Biaxial strain in the (11-20) plane needed for a given volume per atom in ZrBr3 (P6_3/mcm)

The question here is at which biaxial strain in the (11-20) plane the volume per atom of ZrBr3 (P6_3/mcm) reaches 31.5 Å³, within 0.1 Å³. It is answered with optB88-vdW calculations in SIESTA. Calculations for this entry are available only at 0, +0.8, +1.6 and +2.4 %.

The search begins at 0 %, where the result is 30.8 Å³. The value so far is too low, and since stretching a crystal usually gives it more volume, the next setting to try is +1.6 %, which gives 31.5 Å³. This meets the target of 31.5 Å³ within the tolerance, and the search is complete.